The question is which of 10 films with (11-20) faces that contain oxygen has an ionisation energy of 5.790 eV, within 0.090 eV. The ionisation energy is calculated for one candidate at a time, with r2SCAN in VASP. The structures used here were not relaxed with the same method. Their relaxation had been done with PBEsol.

For each candidate, earlier calculations provide the band gap. The table collects these values.

```
candidate          crystal structure                    film  band gap (eV)
TaAgO3(11-20)                   R-3c                  10.9 Å            2.2
AlGaO3(11-20)                    R3c                   9.8 Å            2.9
Sc2TeSeO(11-20)                  R3m                   3.7 Å            1.8
MgZn3O4(11-20)                  P3m1                   8.1 Å            2.1
Y3Al3Se2O7(11-20)                  –  8 Å, Se at the surface            3.0
AlInO3(11-20)                    R3m                   9.7 Å            1.9
LiNbO2(11-20)               P6_3/mmc                   7.2 Å            0.5
Y2ScAlO6(11-20)                P-6m2                   5.3 Å            3.5
Ag6TeO6(11-20)                   R-3                   5.1 Å            0.2
La2MgHfSO5(11-20)                  –  11 Å, S at the surface            3.5
```

For films with (11-20) faces that contain oxygen, earlier results link band gap and ionisation energy. When the band gap is larger, the ionisation energy is mostly higher as well. This guides the search. The first candidate is LiNbO2(11-20). Its ionisation energy comes out at 3.022 eV. Since the result is too low, the next candidate has a larger band gap. It is AlGaO3(11-20), whose band gap is 2.9 eV. The calculation gives 7.392 eV. The result is too high. The search moves to a smaller band gap. The next candidate is Sc2TeSeO(11-20), at 1.8 eV. It yields 5.835 eV. The value meets the target of 5.790 eV. The search ends with this crystal.